Adjustment of biaxial strain in the (001) plane to reach the required strain normal to the plane of SrZr2PbO6 (I-42m)

The task was to find the biaxial strain in the (001) plane at which the strain normal to the plane of SrZr2PbO6 (I-42m) reached -1.2 %, within 0.1 %. This was determined with PBEsol calculations in the unnamed plane-wave code. Runs were possible only at -3, -1.5, +1.5 and +3 %.

The first run, at +1.5 %, gave -0.9 %. Because a crystal that is stretched in a plane usually gets thinner across it, and because the value so far was too high, the search continued with +3 %. This run gave -1.6 %. Although -1.2 % fell between the results for +1.5 % and +3 %, neither was within the tolerance, and these two settings were adjacent. The closest run was +1.5 %, which gave -0.9 %. By linear interpolation, the target corresponded to about +2.1 %.